## Matching a wanted minimum direct gap within crystals that contain tellurium

Among 10 crystals that contain tellurium, the workflow searches for one with a minimum direct gap of 1.172 eV within 0.040 eV. The minimum direct gap is obtained from HSE06@PBE calculations in GPAW, one candidate at a time. The crystal structures used here were relaxed beforehand with r2SCAN.

Each candidate's mean atomic mass is already known. The table below lists these values.

```
candidate	mean atomic mass (u)
ZnCd4Te5 (Imm2)	115.3
AlAgTe2 (I-42d)	97.5
In2HgTe4 (I-4)	134.4
SrGa2Te4 (Cccm)	105.4
Zn2CdTe3 (C222_1)	104.3
InTlTe2 (I4/mcm)	143.6
Mg7HgTe8 (Pm)	87.0
ZnCd3Te2Se2 (Amm2)	102.0
Ge2SnTe3 (Immm)	107.8
Zn5Te3Se2 (Cm)	86.8
```

Among crystals that contain tellurium, a higher mean atomic mass has mostly gone with a smaller minimum direct gap in earlier results. This trend guides the choice of candidates.

Starting with Zn5Te3Se2, the calculated minimum direct gap is 1.926 eV. The result is above the target. The search therefore moves to a crystal with a higher mean atomic mass, ZnCd4Te5 (115.3 u), which gives 1.430 eV. From the last two points, a straight line predicts a mean atomic mass of roughly 130.1 u. The nearest remaining crystal is In2HgTe4, with 134.4 u. It yields 1.165 eV. The search is complete after three runs, because this crystal matches the target within the tolerance.